Using PBEsol+DMFT in w2dynamics 1.1.5 on the bands of Quantum ESPRESSO 7.5, the maximum instantaneous d-shell moment is calculated candidate by candidate until one of the 9 crystals that contain magnesium comes within 0.04 μB of 1.94 μB. For the crystal structures, a prior relaxation with r2SCAN was used. The calculations assume a paramagnet at 600 K. Each candidate's maximum lasting d-shell moment comes from earlier calculations and is shown in the following table.

```
candidate     structure  max. lasting moment of a d shell (μB)
MgTiO3              R3c                                  0.027
MgCuO2           P4/mmm                                  0.916
MgNiO2            P-6m2                                  1.896
MgTiSe3             R-3                                  0.016
MgNiSb     half-Heusler                                  0.057
MgZrTiO5         Cmc2_1                                  0.000
MgCrN2         P6_3/mmc                                  0.101
Mg2NbO3            Immm                                  1.050
Mg4NiO5            C2/m                                  1.885
```

Within crystals that contain magnesium, earlier results point to a larger maximum instantaneous d-shell moment for those with a larger maximum lasting d-shell moment, in most cases. This serves as a guide in the search. For MgCrN2, the first candidate, the result is 1.83 μB. Too low. The search turns to MgCuO2, whose maximum lasting d-shell moment of 0.916 μB is larger, and finds 0.96 μB. Contrary to the rule of thumb, MgCuO2 took the value further from the target. Clearly maximum lasting d-shell moment does not decide everything, and the search continues. With the result too low, MgNiO2 follows, having a larger maximum lasting d-shell moment of 1.896 μB. It gives 1.92 μB. Here the search is complete. This is the crystal that matches 1.94 μB.